The aim of this search is to find which of 9 crystals of space group Pmm2 has a maximum zone-centre phonon frequency without LO shift of 409.72 cm⁻¹, within 20.00 cm⁻¹. The maximum zone-centre phonon frequency without LO shift is calculated with PET-OMAD-S in UPET for one candidate at a time.

Earlier calculations give the mean nearest-neighbour distance for each candidate, as shown in the following table.

\begin{tabular}{lr}
\hline
candidate & mean nearest-neighbour distance (Å) \\
\hline
Si11Ge & 2.354 \\
Si2GeC & 2.081 \\
GeSn2C & 2.231 \\
Al2In2P3N & 2.206 \\
Ti3MoSi2Ge2 & 2.626 \\
Al2Cd3Pt3 & 2.777 \\
In3Ag3BiSb & 2.900 \\
Cu3Ag3Sn2 & 2.745 \\
Al3Ag3AuSb & 2.692 \\
\hline
\end{tabular}

Among crystals of space group Pmm2, earlier results show that those with a larger mean nearest-neighbour distance mostly have a lower maximum zone-centre phonon frequency without LO shift. This trend guided the choice of candidates.

For Al2In2P3N, the first candidate, the maximum zone-centre phonon frequency without LO shift is 627.23 cm⁻¹.

With the result too high, Ti3MoSi2Ge2 is chosen next for its larger mean nearest-neighbour distance of 2.626 Å. It gives 404.49 cm⁻¹.

The result agrees with the target of 409.72 cm⁻¹ within the tolerance, and the search among the crystals ends here.